Data on crystals of space group Pm: selection by formation energy

Which of 13 crystals of space group Pm has a formation energy of -0.22 eV/atom, within 0.04 eV/atom? The formation energy is calculated for one candidate at a time, with PBE+D3(BJ) in GPAW 26.7.0. The mean nearest-neighbour distance of each candidate, known from earlier calculations, is listed in the following table.

```
candidate,mean nearest-neighbour distance (Å)
Bi2SbAsTe5Se,2.950
GeSnTe2S2,2.659
Mo4Se7S,2.493
HfSnSe2S2,2.592
W2Mo2TeSe7,2.543
ZrSn3Se5S3,2.621
Al2Ga6Te3Se3S2,2.471
BiSb3Te2Se4,2.851
Bi2Sb2Te2Se3S,2.846
W4As3Te2Br3,2.602
TaMo3Te3Se5,2.586
W4As3Te2I3,2.635
Ta2Se3S,2.526
```

In the earlier results for crystals of space group Pm, the formation energy was mostly higher for crystals whose mean nearest-neighbour distance is larger. This trend guided the order in which candidates were examined.

1. The search begins with HfSnSe2S2, which gives -0.93 eV/atom.
2. With the result too low, Bi2SbAsTe5Se is taken next, as its mean nearest-neighbour distance of 2.950 Å is larger. It gives -0.15 eV/atom.
3. The last value lies above the target. Moving to a smaller mean nearest-neighbour distance, BiSb3Te2Se4 (2.851 Å) is calculated, and -0.22 eV/atom is obtained.

The target -0.22 eV/atom is thereby met, so this crystal was taken as the one looked for.